# Selecting one of the crystals that contain silver by formation energy

I looked among 13 crystals that contain silver for a formation energy of −1.358 eV/atom, within 0.050 eV/atom. The formation energy was calculated for one candidate after another, with PET-OMAD-S+D3(BJ) in UPET 0.3.1.

Earlier calculations give the mean nearest-neighbour distance of all candidates, as listed below.

```
candidate    structure  mean nearest-neighbour distance (Å)
AgGaS2           I-42d                               2.3196
Cs2AgSbCl6       Fm-3m                               2.8197
K2LuAgI6         Fm-3m                               3.1194
CsRbAgSbCl6      F-43m                               2.8116
Ca3Ag3Sb2As      P-62m                               2.8193
Na2LuAgI6        Fm-3m                               3.1097
Mg2AlAgS4        I-42m                               2.3184
InCd2AgSe4       I-42m                               2.5843
Rb2LuAgI6        Fm-3m                               3.1242
Cs2LuAgI6        Fm-3m                               3.1323
GaAg2BTeSe3         P1                               2.2536
Ca3Ag3SbAsP        P-6                               2.7438
GaAg2BSe4          I-4                               2.2284
```

For crystals that contain silver, earlier results indicate that a larger mean nearest-neighbour distance mostly goes with a smaller value of formation energy, and I chose the candidates with this in mind.

1. A first run for Na2LuAgI6 gives −1.083 eV/atom.
2. That is too high, so I turned next to a crystal with a larger mean nearest-neighbour distance: Rb2LuAgI6, whose mean nearest-neighbour distance is 3.1242 Å. It gives −1.353 eV/atom.

This crystal meets the target of −1.358 eV/atom, and I ended the search here.